### Adjustment of the in-plane stress of AlIn6Sb3As4 (R3m) by variation of biaxial strain in the (0001) plane

At which biaxial strain in the (0001) plane does AlIn6Sb3As4 (R3m) attain an in-plane stress of -2.103 GPa, within 0.200 GPa? The question was addressed by a series of PBE calculations in VASP 6.6.1. The runs are restricted to the settings -2, -1, +1 and +2 %.

At -1 %, the first calculation yielded -0.978 GPa. Because more stretching needs more tensile stress, a result that is too high indicates on which side the next setting lies. -2 % was therefore run, giving -2.030 GPa. This is within the tolerance of the target, and the search was ended after two runs.